At which biaxial strain in the (110) plane does the minimum optical phonon frequency of CuPN2 (I-42d) reach 118.3 cm⁻¹, within 0.5 cm⁻¹? This section answers the question with r2SCAN+D3(BJ) calculations in the unnamed plane-wave code. Keep in mind that the settings are fixed in advance. Only -2.4, -1.6, -0.8 and 0 % can be used.

A first calculation at 0 % yields 120.5 cm⁻¹. The first run used a setting at one end of the range, and its value came out too high. Only settings on one side remain, so the next run uses −1.6 %. It gives 114.4 cm⁻¹. From the last two runs, a linear estimate gives about −0.58 %. The run at −0.8 %, the nearest setting available, yields 118.5 cm⁻¹. With this result close enough to 118.3 cm⁻¹, the search ends after three runs.